The target is a lattice parameter b of 2.9647 Å for Si2GeN4 (Pm), with a tolerance of 0.0010 Å, and the setting to be varied is the share of N replaced by C. The calculations are done with PBEsol in Quantum ESPRESSO 7.5. It should be kept in mind that the runs are restricted to the settings 0, 4.17, 6.25 and 12.5 %.

As a starting point, a run at 4.17 % yields 2.9746 Å.

With the value above the target and only one run available, it is not clear in which direction to proceed, so the setting is tried at 0 % as well. This gives 2.9649 Å. This is within the tolerance, and the search ends here after two runs.